This search aimed to find the share of Cd replaced by Zn that brings the volume per atom of CdTe (zinc blende) to 30.933 Å³, within 0.300 Å³. All runs used PET-OMAD-S in UPET. Runs were only possible at 0, 25, 50, 75 and 100 %.

At 0 %, the first calculation gave 34.267 Å³. After the first run at the end of the range gave too high a value, the only settings left were on one side of it. We ran 25 % next. The result was 32.580 Å³.

From a linear estimate through the last two runs, the target lay at about 49 %. We ran the nearest available setting, 50 %, and got 31.017 Å³. With that, the target was met and the search was closed.